**MgZn2CdO4 (Pm): finding the biaxial strain in the (010) plane that gives a chosen minimum direct gap**

The question is which biaxial strain in the (010) plane gives MgZn2CdO4 (Pm) a minimum direct gap of 0.80 eV, to within 0.01 eV. I answered it with WC calculations in GPAW. The structures were relaxed with PBEsol beforehand. Runs are only available at -1, 0, +1 and +2 %.

At 0 % the result is 0.75 eV.

Too low. With one point the direction is unclear, so a second run at −1 % gives 0.80 eV. That is close enough, so the search stops after two runs.